Setting the density of Ga6SbAsP4 (Pm) by biaxial strain in the (001) plane

We looked for the biaxial strain in the (001) plane that brings the density of Ga6SbAsP4 (Pm) to 4.70 g/cm³ (tolerance 0.01 g/cm³), calculating with PBEsol in VASP. The settings open to us are limited to -3.6, -2.4, -1.2 and 0 %.

We started at -1.2 %, which gives 4.79 g/cm³. The value so far is too high. Since stretching a crystal usually lowers its density, the next run uses 0 %, which gives 4.70 g/cm³. Close enough to 4.70 g/cm³, so the search is complete.